This part of the data set records a search for the biaxial strain in the (100) plane that brings the maximum zone-centre phonon frequency without LO shift of HfTiNi2Sn2 (Pmn2_1) to 249 cm⁻¹, to within 1 cm⁻¹, using calculations with PET-MAD-S 1.6 in UPET. Runs can be carried out at 0, +1.5, +3 and +4.5 % and at no other settings.

A first calculation at 0 % returns 261 cm⁻¹. The search began at one end of the settings, where the result turned out too high. Only one direction was left open after that, and the following run, at +3 %, gave 238 cm⁻¹. From a straight line through the previous two points, the target should lie at about +1.6 %. The run at +1.5 %, the closest setting available, returns 249 cm⁻¹. With this the search was complete, since the result is within the tolerance.